Which of 12 films with (11-20) faces has a net spin moment per atom of 1.084 μB, within 0.060 μB? Candidates are calculated one after another with PBEsol, run in VASP 6.6.1.

Earlier calculations give the following values of mean nearest-neighbour distance for the candidates.

```
candidate          crystal structure                    film  mean nearest-neighbour distance (Å)
KGdO2(11-20)                    R-3m                   7.0 Å                               2.2934
Ce2SO2(11-20)                  P-3m1                   3.9 Å                               2.2809
MnTe(11-20)                NiAs type                   4.1 Å                               2.7058
RbGdS2(11-20)                   R-3m                   6.1 Å                               2.8099
CoPd(11-20)                  WC type                   8.0 Å                               2.4200
GdY2N3(11-20)                  P-3m1                   5.2 Å                               2.3546
FeNiPt(11-20)                   P3m1                   6.6 Å                               2.4274
CrSe(11-20)                NiAs type                   7.4 Å                               2.4872
CoNiRu(11-20)                   P3m1                   3.8 Å                               2.3508
Ni3Cu2Ag(11-20)                    –  7 Å, Ag at the surface                               2.4128
CaMn2Sb2(11-20)                P-3m1                   6.3 Å                               2.6302
CoNiPt2Si2(11-20)                R3m                   5.7 Å                               2.2864
```

Previous results for films with (11-20) faces indicate that a larger mean nearest-neighbour distance mostly comes with a larger net spin moment per atom. Candidates were chosen with this in mind.

1. A first calculation, for CoNiRu(11-20), gives 0.805 μB.
2. The result is too low, so a crystal with a larger mean nearest-neighbour distance is taken next: CoPd(11-20), with 2.4200 Å. It gives 1.125 μB.

This crystal matches the target, so the search is stopped. Total: two runs.